### Finding the strain along [0001] under uniaxial stress that gives HfReMo2S8 (P3m1) the density we want

We run GPAW 26.7.0 with PBE+D3(BJ) on HfReMo2S8 (P3m1) and change the strain along [0001] under uniaxial stress until the density lands on 6.36 g/cm³, within 0.01 g/cm³. We can only run calculations at -4.5, -3, -1.5 and 0 %, so those are the settings we have to work with.

We begin with 0 %, which gives 6.18 g/cm³. Right now we are too low. Here the physics helps: stretching a crystal usually lowers its density. That points us to -3 %, which gives 6.36 g/cm³. Close enough: the result sits within the tolerance, so the search ends here.